Among 8 crystals of 5 elements, one is sought whose band gap equals 2.47 eV to within 0.06 eV. Candidates are calculated one by one with G0W0@HSE06 in VASP 6.6.1. Prior to the calculations, each structure was relaxed using HSE06.

The mean atomic mass of each candidate is already known and is listed below.

```json
[
  {"candidate": "Y4Cu4SeS3O4", "structure": "I4mm", "mean atomic mass (u)": 53},
  {"candidate": "CdAg2SnTe3S", "structure": "P1", "mean atomic mass (u)": 108},
  {"candidate": "Cd2Ag4GeSnS8", "structure": "Pm", "mean atomic mass (u)": 69},
  {"candidate": "Al3B3SbP2N3", "structure": "P31m", "mean atomic mass (u)": 28},
  {"candidate": "Y2Cu2SeSO2", "structure": "Imma", "mean atomic mass (u)": 56},
  {"candidate": "CdAg2SnTe3S", "structure": "Cc", "mean atomic mass (u)": 108},
  {"candidate": "GaInAg2TeSe3", "structure": "P1", "mean atomic mass (u)": 96},
  {"candidate": "Y4Cu4Se3SO4", "structure": "I4mm", "mean atomic mass (u)": 59}
]
```

In earlier results for crystals of 5 elements, the mean atomic mass and the band gap mostly move in opposite directions: a higher mean atomic mass comes with a smaller band gap. The search uses this.

GaInAg2TeSe3 is calculated first and gives a band gap of 1.26 eV. This is too low, so a crystal with a lower mean atomic mass is next: Y4Cu4SeS3O4, with 53 u. It gives 2.55 eV. A straight line through the last two results puts the target at a mean atomic mass of about 56 u. Of the remaining candidates, Y2Cu2SeSO2 is nearest, with 56 u. It gives 2.49 eV. The target was 2.47 eV. This crystal meets it within the tolerance, so the search stops here.